At which biaxial strain in the (001) plane does the band gap of Si3SnO8 (Cmmm) come to 2.98 eV, within 0.02 eV? Calculations with PBE, performed in GPAW, are used to answer this. Only the following settings can be evaluated: -1, 0, +1 and +2 %.

A first calculation at 0 % yields 3.10 eV. With the value too high and only one run available, the correct direction is unknown. A run at +2 % gives 2.90 eV. Using a linear estimate from the last two runs, the target lies at about +1.2 %. The nearest available setting, +1 %, gives 2.99 eV. The result agrees with the target of 2.98 eV within the tolerance, so no further runs are needed.